The question is which pressure gives MoTeO6 (P4/mmm) a density of 5.01 g/cm³, with a tolerance of 0.02 g/cm³. Runs with PET-OMat-S in UPET settle it. Our calculations admit no settings other than 0, 5, 10 and 20 GPa.

A first calculation at 0 GPa returns 4.78 g/cm³. So far the value is too low. Given that pressure raises the density, the search turns to 5 GPa, where the calculation yields 4.91 g/cm³. A straight line through the last two runs reaches the target at about 8.8 GPa. The nearest available setting is 10 GPa, and it gives 5.02 g/cm³. With this value inside the tolerance, the search stops. It takes three runs in all.